### Target mean nearest-neighbour distance for PbTe (rock salt): a scan over pressure

We seek the pressure for which the mean nearest-neighbour distance of PbTe (rock salt) equals 3.2337 Å within 0.0030 Å. The calculations are done with PBE using CP2K. Runs were possible only at the settings 0, 0.5, 1 and 2 GPa.

Run one is at 0.5 GPa, with a result of 3.2701 Å. The value obtained so far is too high. Since pressure usually brings the atoms closer together, the search moves to 2 GPa. This run gives 3.2335 Å. The result falls within the tolerance. In total, the search took two runs. An interpolation between the runs places an exact value of 3.2337 Å near 1.992 GPa.